### Search over share of Cd replaced by Zn for a target transverse speed of sound of CdO (rock salt)

The aim was to find the share of Cd replaced by Zn at which the transverse speed of sound of CdO (rock salt) reached 2.87 km/s, within 0.02 km/s. This was answered with optB88-vdW calculations in SIESTA. The set of settings was fixed in advance at 0, 25, 50, 75 and 100 %, so runs could be made at these values only.

A first run at 75 % gave 3.09 km/s.

The result exceeded the target, but a single run gave no direction. A second run at 100 % gave 3.68 km/s.

The wrong way: a run on the other side, at 50 %, gave 2.86 km/s.

This was close enough to 2.87 km/s, and the search was closed after three runs.